The task: find, among 13 crystals that contain zinc, a crystal whose effective hole mass comes within 0.080 mₑ of 0.322 mₑ. VASP 6.6.1 computes one candidate after the other with mBJ. The structures come from an earlier relaxation with r2SCAN.

From earlier calculations, the band gap of each candidate is known. The values are as follows.

```
candidate       structure  band gap (eV)
MgZn2CdS4            P3m1            3.2
Zn3CdSi2Ge2O12         P1            4.2
Mg3ZnSi2Ge2N8          P1            4.3
Sr2ZnP2            I4/mmm            1.2
Zn2AlAgSe4          I-42m            2.4
Zn6Te5S              P31m            2.2
Zn4TeSe3             P3m1            1.8
CsLiZnF4           P4/mmm            6.8
Ca3ZnSe4            Pm-3m            0.5
ZnCd3Si2Ge2O12         P1            3.8
Zn3HgSeS3             R3m            2.2
V2ZnO6               C2/m            2.7
Sc4MnZnSe8          F-43m            1.1
```

For crystals that contain zinc, earlier results link the two properties: where the band gap is larger, the effective hole mass is mostly larger too. That pattern steers the search. We begin with Zn2AlAgSe4, which gives 0.726 mₑ. Since the value lies above the target, we choose Sr2ZnP2 for its smaller band gap, 1.2 eV. Its result is 0.505 mₑ. To bring the value down, we try Sc4MnZnSe8, with a band gap of 1.1 eV, which is smaller. It returns 0.455 mₑ. Too high. We turn to Ca3ZnSe4, whose band gap is smaller at 0.5 eV, and obtain 0.322 mₑ. With that, the search finds its crystal and ends.